# SiGe (wurtzite): matching a target mean nearest-neighbour distance by adjusting the share of Si replaced by Sn

For SiGe (wurtzite), we look for the share of Si replaced by Sn at which the mean nearest-neighbour distance comes to 2.549 Å within 0.010 Å. All runs use r2SCAN and are done in the unnamed plane-wave code. Runs can be done at 0, 33.3, 66.7, 83.3 and 100 %, but not at any setting in between or beyond.

The first run, at 66.7 %, gives 2.480 Å. The value is below the target, but one run alone cannot tell us which way to move. A second run at 33.3 % gives 2.436 Å. The direction was wrong. Going to the other side, at 100 %, gives 2.650 Å.

Since the results at 66.7 % and 100 % bracket the target, we try 83.3 %, which lies between them, and get 2.544 Å. This result is close enough, so no further runs are needed. Between the runs, an interpolated estimate for exactly 2.549 Å is about 84.1 %.